**Determination of the pressure at which Mo2N (I4_1/amd) attains a specified density**

The aim is a density of 11.21 g/cm³ (tolerance 0.10 g/cm³) for Mo2N (I4_1/amd), to be reached by adjusting the pressure. All runs are carried out with the unnamed code at the PBE level. Only the settings -2, -1, 0, 15, 30, 50, 75 and 100 GPa can be used for runs.

The first run, at 0 GPa, gives 9.42 g/cm³.

So far the value is too low. It is known that pressure raises the density, and the search is therefore moved to 50 GPa, where 10.70 g/cm³ results.

From a straight line through the two latest points, the target is expected at about 69.9 GPa. A run at 75 GPa, the nearest possible setting, gives 11.20 g/cm³.

The tolerance is met, and no further runs are needed. In all, three runs were made.